We want to find, among 15 crystals of four elements, one with a transverse speed of sound of 1.11 km/s give or take 0.10 km/s. Each candidate is calculated in turn using UPET 0.3.1 with PET-OMat-S.

The table below lists the volume per atom of each candidate, taken from earlier calculations.

```
candidate           volume per atom (Å³)
Li2InBS4 (I-4)                     19.10
Sc3AlInN5 (R3m)                    11.21
Na2GePbS4 (C2/m)                   22.50
LaAl2FeO6 (Fm-3m)                  10.54
Zr3HfAl4N8 (P-3m1)                 10.61
CsRb3Au7Sn2 (R3m)                  32.13
Ni4CuAgSn2 (R-3m)                  14.02
Fe2CoNi2Pd3 (Amm2)                 12.92
HfTaCo4Si4 (Cmmm)                  13.06
MnCrGeP (P3m1)                     13.00
Si4GePbN8 (I-4)                    11.23
GaIn2AuSb4 (R3m)                   33.13
ZnCdHgSe3 (C222_1)                 27.97
CrAlMoC (P6_3mc)                   12.34
Al5Ga3In2Sb10 (Pm)                 31.39
```

In earlier results for crystals of four elements, the transverse speed of sound was mostly lower where the volume per atom was larger. We use that to pick the next candidate.

First up is Fe2CoNi2Pd3. The calculation gives a transverse speed of sound of 2.81 km/s. Too high, so we pick a candidate with a larger volume per atom. Na2GePbS4 has 22.50 Å³ and gives 2.14 km/s. Above target. Going to a larger volume per atom, we calculate ZnCdHgSe3 (27.97 Å³) and get 1.73 km/s. We need to come down, so we try CsRb3Au7Sn2, whose volume per atom of 32.13 Å³ is larger. The calculation gives 1.13 km/s. This crystal meets the target within the tolerance. The search took four runs in total.